Out of 10 films that contain tellurium, which one comes to an electron affinity of 5.25 eV, within 0.04 eV? We check the candidates one after another with PBE in VASP. From previous calculations, the candidates have these values of band gap:

\begin{tabular}{lrrr}
\hline
candidate & crystal structure & film & band gap (eV) \\
\hline
MgZnTe2(11-20) & P3m1 & 13.4 Å & 1.9 \\
Zn3Te2Se(10-10) & – & 11 Å, Se at the surface & 1.4 \\
GeSnTeSe(11-20) & R3m & 8.5 Å & 0.8 \\
MgZnCd2Te4(010) & Cm & 6.9 Å & 1.7 \\
Hg2TeSe(11-20) & R3m & 6.9 Å & 0.7 \\
Cd5Te2Se3(100) & Imm2 & 9.0 Å & 1.4 \\
TiSnAs2Te2(100) & Imm2 & 3.6 Å & 0.6 \\
Te5Se(100) & C2 & 11.7 Å & 0.5 \\
Hg3TeS2(110) & – & 7 Å, S at the surface & 0.3 \\
Sb4Te3Se3(010) & C2/m & 4.1 Å & 1.5 \\
\hline
\end{tabular}

Previous results give us a rule of thumb for films that contain tellurium. When their band gap is larger, their electron affinity is mostly smaller, and this guides the choice.

MgZnTe2(11-20) goes first, and its electron affinity comes out at 3.63 eV. That falls short of the target, which points to a smaller band gap. The choice is Te5Se(100), with a band gap of 0.5 eV, and it comes out at 4.57 eV. The value lies below the target. A crystal with a smaller band gap should help, so Hg3TeS2(110) (0.3 eV) is next, giving 5.25 eV. That does it. Hg3TeS2(110) comes out at 5.25 eV, meeting the target of 5.25 eV after three runs.